This search looks among 11 crystals with the cubic perovskite structure for a shear modulus of 24 GPa, within 2 GPa, calculating one candidate at a time with MACE-MPA-0 in MACE. Earlier calculations give the formation energy for each candidate, as listed below.

\begin{tabular}{lr}
\hline
candidate & formation energy (eV/atom) \\
\hline
YAlO3 & -3.3405 \\
GdTiO3 & -3.1961 \\
BaSiO3 & -2.5807 \\
CaHfO3 & -3.4061 \\
SrGeS3 & -0.7695 \\
BaRuO3 & -1.8599 \\
ZrSnO3 & -2.4104 \\
CsNbO3 & -2.3369 \\
AlSbO3 & -1.9801 \\
NbPbO3 & -2.0688 \\
SrRuO3 & -1.8897 \\
\hline
\end{tabular}

In earlier results for crystals with the cubic perovskite structure, crystals with a higher formation energy mostly show a lower shear modulus, and the candidates are chosen accordingly.

The search begins with GdTiO3, which gives 72 GPa. AlSbO3 follows, as its formation energy of -1.9801 eV/atom is higher and the last result was too high. The result is 92 GPa. Contrary to the rule of thumb, the value for AlSbO3 is further from the target, so more than formation energy matters. The search proceeds. Since the result is too high, SrGeS3 is chosen for its higher formation energy (-0.7695 eV/atom). It gives 23 GPa. That value lies within the tolerance, and the search among crystals ends here after three runs.